I searched for the biaxial strain in the (0001) plane that gives Si3Ge3N8 (P-6) a volume per atom of 11.84 Å³, accepting a deviation of 0.03 Å³. All runs used PBEsol with the unnamed code. Please keep in mind that only -1.2, 0, +1.2 and +2.4 % can be computed. Intermediate settings are not accessible.

At 0 %, the calculation gives 11.37 Å³. At this point the result is too low. It is known that stretching a crystal usually gives it more volume, so the search moves to +2.4 %. This gives 11.82 Å³. This agrees with 11.84 Å³ within the tolerance, so no further runs are needed.